### GaInP2 (P3m1): finding the pressure that gives a target mean nearest-neighbour distance

This study searches for the pressure that brings the mean nearest-neighbour distance of GaInP2 (P3m1) to 2.391 Å, to within 0.001 Å, using LDA calculations in GPAW 26.7.0. Runs can be performed at 0, 0.5, 1 and 1.5 GPa, and at no settings in between.

At 1.5 GPa, the first calculation gives a value of 2.383 Å.

At this point the result is too low. It is known that pressure usually brings the atoms closer together. This points the search toward 0.5 GPa, where the value is 2.393 Å.

With the target enclosed by the runs at 0.5 GPa and 1.5 GPa, the next calculation is placed at 1 GPa, where the result is 2.388 Å.

Both neighbouring settings, 0.5 GPa and 1 GPa, miss the tolerance, although the target of 2.391 Å lies between their results. The search therefore reports 0.5 GPa as the closest, with 2.393 Å. Interpolating linearly between the two results gives an estimate of about 0.70 GPa.